The aim is to find the biaxial strain in the (11-20) plane at which Al2AsP (R3m) has a minimum direct gap of 3.23 eV to within 0.02 eV. Each run is a PBE0@PBE calculation in GPAW. The calculations start from structures that had already been relaxed with PBEsol. The accessible settings are limited to -3.6, -2.4, -1.2 and 0 %.

Starting from -2.4 % gives 3.42 eV. With the value too high and only one point so far, the next calculation is placed at 0 %, which yields 3.65 eV. A straight line through the last two runs reaches the target at about -4.4 %. The nearest available setting is -3.6 %, which gives 3.23 eV. With the result this close to 3.23 eV, within the tolerance, no further runs are needed. The search took three runs.